Which biaxial strain in the (0001) plane gives Al3InAsN3 (P3m1) a density of 4.47 g/cm³, to a tolerance of 0.01 g/cm³? Runs with PET-MAD-S 1.6 in UPET settle the question. The settings open to calculation are restricted to 0, +1, +2 and +3 %.

The search begins at 0 %, which gives 4.59 g/cm³. The value so far is too high. Since stretching a crystal usually lowers its density, the next setting is +1 %, which gives 4.53 g/cm³. A linear estimate from the last two results places the target near +2.0 %. The closest setting that can be used is +2 %, which yields 4.47 g/cm³. The result meets the target within the tolerance, and the search stops here, after three runs.